Which of 10 crystals that contain copper has a density of 2.61 g/cm³ within 0.20 g/cm³? Candidates calculated in turn with PBEsol using the unnamed plane-wave code. Candidates with their known mean atomic mass:

\begin{tabular}{lrr}
\hline
candidate & structure & mean atomic mass (u) \\
\hline
NiCu2Ag & I4/mmm & 73 \\
Al2Cu3Ag & P3m1 & 59 \\
Nb2CuIr & Pmm2 & 110 \\
Na2CuPS4 & I-4 & 34 \\
MgCu2SiSe4 & I-42m & 62 \\
Al3Cu & Cmmm & 36 \\
In2Cu & P4/mmm & 98 \\
Ti2Al2NiCu2Pt & P-4m2 & 66 \\
Cu3AuSn4 & C2/m & 108 \\
In2Cu3Ag & P3m1 & 88 \\
\hline
\end{tabular}

Guide for the search: in earlier results for crystals that contain copper, density mostly rises with mean atomic mass, a higher mean atomic mass going with a higher density.

In2Cu first. Result 7.83 g/cm³.

Above target. The next candidate, Al2Cu3Ag, has a lower mean atomic mass of 59 u and returns 7.17 g/cm³.

Above target, so lower mean atomic mass next: Na2CuPS4, mean atomic mass 34 u, gives 2.73 g/cm³.

Accepted as the crystal looked for. Total: three runs.